# Dependence of the effective hole mass of Na2GeO3 (Cmc2_1) on biaxial strain in the (001) plane

This section determines the biaxial strain in the (001) plane required for Na2GeO3 (Cmc2_1) to reach an effective hole mass of 3.277 mₑ within 0.006 mₑ. All runs were performed in Quantum ESPRESSO 7.5 at the PBEsol level. The runs are restricted to the settings -1.5, 0, +1.5 and +3 %.

Starting at 0 % gave 3.312 mₑ. Being above the target, this value calls for a second run to show which way to go. At +3 %, 3.263 mₑ was obtained.

From a straight line through the last two points, the target is expected at approximately +2.1 %, so the nearest available setting, +1.5 %, was used next, giving 3.279 mₑ. At +1.5 %, the result of 3.279 mₑ satisfies the target of 3.277 mₑ. In total, three runs were needed.